Calculations with PBEsol in Quantum ESPRESSO 7.5 are made for one candidate at a time, to find which of 12 films with (100) faces has a minimum direct gap of 1.24 eV within 0.10 eV. For each candidate, the mean nearest-neighbour distance from earlier calculations is shown in the table.

```
candidate	crystal structure	film	mean nearest-neighbour distance (Å)
YAlO3(100)	Pnma	8.0 Å	1.9351
CaSO4(100)	Cmcm	10.5 Å	1.6299
InCd2CuS4(100)	I-42m	5.6 Å	2.3692
Cd3Hg2Se5(100)	I-4m2	8.7 Å	2.5933
NbAlO4(100)	C2/m	5.8 Å	1.8421
BaSrZrTiO6(100)	I-4	11.4 Å	2.0584
Pb2TeSe(100)	C2/m	21.7 Å	3.0225
TiSiO4(100)	Pmn2_1	7.0 Å	1.7393
Cd2HgF6(100)	Immm	3.8 Å	2.2564
Sc2O3(100)	C2/m	10.8 Å	2.0527
Al2InSbAs2(100)	Imm2	8.4 Å	2.5104
ZrTiO4(100)	C2/m	6.1 Å	1.8925
```

Earlier results for films with (100) faces show that a larger mean nearest-neighbour distance mostly goes with a smaller minimum direct gap. This is used to guide the choice.

The search starts with CaSO4(100), giving 5.80 eV.

As the value is too high, Cd3Hg2Se5(100) is calculated next, its mean nearest-neighbour distance being larger at 2.5933 Å. The result is 0.92 eV.

The last two results, joined by a straight line, suggest a mean nearest-neighbour distance of about 2.5301 Å. Among those left, Al2InSbAs2(100) (2.5104 Å) is closest, and it gives 1.11 eV.

Too low a value is obtained, so the search moves to a smaller mean nearest-neighbour distance. For InCd2CuS4(100), with 2.3692 Å, the result is 1.48 eV.

No crystal was found. To reach 1.24 eV, a mean nearest-neighbour distance between 2.3692 Å and 2.5104 Å would be required according to the results and the search rule, and no untried candidate has one. The value for Al2InSbAs2(100), 1.11 eV, came closest.